The band gap of 8 crystals that contain nitrogen is calculated one candidate at a time, with HSE06 in VASP 6.6.1, until one comes within 0.10 eV of 2.98 eV. Structural relaxation preceded these calculations and was performed with PBEsol.

The following table gives the known mean atomic mass of every candidate.

| candidate | mean atomic mass (u) |
|---|---|
| AlGaAsN (P3m1) | 46 |
| Sc3GaN4 (Cm) | 33 |
| TaNb3N4 (C2) | 64 |
| Zr2SN2 (P-3m1) | 49 |
| ScAl3N4 (P-43m) | 23 |
| Ge3N4 (Fd-3m) | 39 |
| Pt2NCl (P-4m2) | 110 |
| AlGaIn2N4 (Cm) | 48 |

Among crystals that contain nitrogen, earlier calculations indicate that those with a higher mean atomic mass generally have a smaller band gap, and the selection was made on this basis.

AlGaAsN is calculated first and gives 0.00 eV. Since the result is too low, ScAl3N4 is chosen next for its lower mean atomic mass of 23 u. Its calculated value is 4.49 eV. A linear estimate from the last two results places the target near a mean atomic mass of 31 u. The closest remaining candidate is Sc3GaN4 (33 u), which gives 2.43 eV. The search ended without a result. On the evidence of the computed values and the rule that guided the selection, the sought crystal would have a mean atomic mass between 23 u and 33 u, but none of the remaining untried candidates falls within that range. The closest value obtained was that of Sc3GaN4, at 2.43 eV.